**Worked example: tuning the effective hole mass of Si4SnC5 (I-4m2) through the shear strain between [110] and [001]**

Suppose we need Si4SnC5 (I-4m2) with an effective hole mass of 0.792 mₑ, within 0.002 mₑ. Which shear strain between [110] and [001] achieves this? Calculations with GFN1-xTB in tblite will tell. Calculations are available only at the following settings: 0, +1.12, +2.25 and +3.38 %.

Starting at 0 %, the calculation yields 0.787 mₑ. Here the first result is too low, and it came from an extreme setting. That leaves settings on one side only. Taking +2.25 % next, we obtain 0.801 mₑ. From a linear estimate based on the last two results, the target lies near +0.8 %. At +1.12 %, the closest setting, the result is 0.791 mₑ. Since this result is within the tolerance of the target, no further run is needed.